**Searching among crystals of space group Pm for a target volume per atom**

The aim here is to identify, among 11 crystals of space group Pm, a crystal whose volume per atom equals 11.443 Å³ within 0.800 Å³. Candidates are calculated one after another with MACE-MPA-0+D3(BJ) in MACE. The table below gives the mean atomic mass of every candidate, which is known in advance.

```
candidate,mean atomic mass (u)
Bi4Te3Se2S,141
Sn2Se3S,84
Ga2In2As3N,76
Si3Ge2SnN8,33
GaInSeS,74
Zr3HfO8,48
Zn3Cd2HgS6,68
Mg2ZnCd5O8,50
LiInBiSb7Te14,124
Ga4Te2SeS,81
AlGaO3,29
```

Previous results for crystals of space group Pm indicate that the volume per atom is mostly larger where the mean atomic mass is higher. This relation informs the selection. Sn2Se3S is calculated first and gives 24.803 Å³. To lower the result, the search moves to a lower mean atomic mass, selecting AlGaO3 (29 u). The value obtained is 9.754 Å³. A straight line through the last two results places the target at a mean atomic mass of about 35 u. Of the remaining candidates, Si3Ge2SnN8 comes closest, with 33 u, and gives 11.918 Å³. This identifies the crystal sought, and the search concludes after three runs.